This section asks what share of Si replaced by Ti brings the band gap of SiO2 (P3_121) to 3.3 eV. A tolerance of 0.1 eV applies, and the calculations use PBE in VASP 6.6.1. No settings other than 0, 33.3, 66.7 and 100 % can be run.

At 33.3 %, the first calculation gives 4.1 eV.
The target lies below this value. A second run at 66.7 % is needed to see which way the value moves. It returns 3.6 eV.
A linear estimate from the last two results points to about 87 %. The closest setting that can be used is 100 %. It yields 3.3 eV.
This lies within the tolerance of the target, and the search ends.

The complete sequence of runs is given in the table that follows.

| share replaced (%) | band gap (eV) |
|---|---|
| 33.3 | 4.1 |
| 66.7 | 3.6 |
| 100 | 3.3 |